Which strain along [100] under uniaxial stress gives SiO2 (C222_1) a volume per atom of 15.96 Å³ within 0.05 Å³? Runs with PBE in VASP 6.6.1 answer this. Calculations can be run at -2.4, -1.2, 0, +1.2 and +2.4 % and at no other settings.

The first run, at 0 %, gives 15.71 Å³. Current value: too low. Because stretching a crystal usually gives it more volume, the search moves to +1.2 % and obtains 15.98 Å³.

That matches 15.96 Å³ within tolerance, and the search stops here, after two runs. The setting for exactly 15.96 Å³, interpolated between runs, is about +1.11 %.